## Finding a prescribed volume per atom within crystals that contain fluorine

Using PBE+U in VASP, we calculate the volume per atom of one candidate after another from 12 crystals that contain fluorine until one comes within 0.3 Å³ of 18.5 Å³. The table below gives the mean atomic mass of each candidate, which is known in advance.

| candidate | mean atomic mass (u) |
|---|---|
| FeAg4F7 (F-43m) | 52 |
| Cs2RbMnF5 (P4/mbm) | 56 |
| Sr2FeCoF9 (P2_1) | 35 |
| KZn3NiF9 (P-6c2) | 33 |
| Cs4CaFe3F12 (R-3m) | 48 |
| Ba2VMn2F12 (P-1) | 39 |
| LiYCo2F8 (I422) | 30 |
| TaMnF7 (P2_1/m) | 41 |
| Li2MnF4 (P4_322) | 21 |
| Mn3NiF8 (Cmm2) | 31 |
| LiFeCoF6 (P321) | 26 |
| LiZrMnF7 (Cmcm) | 29 |

Within crystals that contain fluorine, earlier calculations suggest that a higher mean atomic mass usually comes with a larger volume per atom. That tendency guides which candidate is tried next.

The search begins with Li2MnF4, for which the calculation gives 11.4 Å³.

Since the value falls short of the target, the next candidate should have a higher mean atomic mass. This is TaMnF7, at 41 u, which yields 13.8 Å³.

As the result lies below the target, the next choice is FeAg4F7, with a higher mean atomic mass of 52 u. It gives 18.9 Å³.

The last two results, taken on a straight line, point to a mean atomic mass of about 51 u. We therefore take Cs4CaFe3F12, whose mean atomic mass of 48 u is nearest, and obtain 18.3 Å³.

This crystal meets the requirement, and the search is complete.